The question is which pressure brings the volume per atom of Y2CdSe4 (P3m1) to 32.670 Å³, within 0.060 Å³. Calculations with revTPSS in VASP answer it. The set of possible settings is limited to 0, 0.5, 1 and 1.5 GPa.

Run one is at 1 GPa. It gives 33.039 Å³.

The value so far is too high. It is known that pressure lowers the volume per atom. This points to 1.5 GPa. The run there gave 32.677 Å³.

This is within the tolerance. The search ends.